Finding a crystal with a given Young's modulus among crystals that contain vanadium

Among 16 crystals that contain vanadium, the task is to identify a crystal whose Young's modulus equals 211.98 GPa within 10.00 GPa. Each candidate in turn is calculated with PET-MAD-S 1.6 in UPET. The following table collects the formation energy of every candidate, taken from earlier calculations.

```
candidate,structure,formation energy (eV/atom)
VPd2,Immm,-0.266
Ti3VSi4,Pm,-0.707
TaVSi,P3m1,0.045
VW3Si6Ge2,Cm,-0.219
HfV3N4,R-3m,-1.338
TiVSi2,R-3m,-0.257
ScVC2,R-3m,-0.644
TiVSi4,Amm2,-0.430
TiVW2C2,Pm,-0.449
Hf2V2Si3Ge,Pm,-0.527
V2W5N7,Amm2,-0.551
Ta2VCN2,P3m1,-1.048
Ta5VN6,P-6,-1.260
V2Se8I,I422,-0.499
TaV3C4,Pm-3m,-0.596
NbVCN,P3m1,-0.890
```

Earlier results for crystals that contain vanadium indicate that a higher formation energy mostly goes together with a lower Young's modulus. The choice of candidates was based on this. As a starting point, TiVSi4 is calculated, giving a Young's modulus of 239.68 GPa. As this is above the target, the next candidate is VPd2, whose formation energy of -0.266 eV/atom is higher. Its calculation yields 206.65 GPa. This crystal is therefore the one that was sought, found after two runs.